Which of 12 crystals that contain strontium has an elastic constant C44 of 20 GPa, within 3 GPa, is examined here with MACE-MPA-0 in MACE, the elastic constant C44 being calculated for one candidate at a time.

The formation energy of each candidate, known from earlier calculations, is listed in the following table.

| candidate | structure | formation energy (eV/atom) |
|---|---|---|
| Sr3Zr2RuO9 | P4/mmm | -2.857 |
| BaSrTi2O6 | Fm-3m | -3.251 |
| SrCaPt3O8 | R3m | -1.514 |
| KSrTaNbO6 | F-43m | -2.875 |
| Sr3Ta2SnO9 | P4/mmm | -2.794 |
| SrNbRu2Si2 | P4mm | -0.361 |
| Sr3HfSn2O9 | P4/mmm | -2.736 |
| Sr2GaAgO4 | P4/mmm | -2.108 |
| Sr3BAsO3 | P6_3/mmc | -2.466 |
| SrAl2SnO6 | P4/mmm | -2.432 |
| SrNbAl2O6 | P-3m1 | -2.760 |
| BaSrHfSnO6 | P4/mmm | -2.932 |

Earlier results indicate that, within crystals that contain strontium, the elastic constant C44 mostly falls as the formation energy rises: those with a higher formation energy have a lower elastic constant C44. The search was directed on this basis. The first candidate is BaSrTi2O6, for which an elastic constant C44 of 117 GPa is obtained. To lower the result, a crystal with a higher formation energy is selected: SrNbRu2Si2 (-0.361 eV/atom). Its calculation yields 20 GPa. This crystal meets the target within the tolerance and is thus the one being looked for.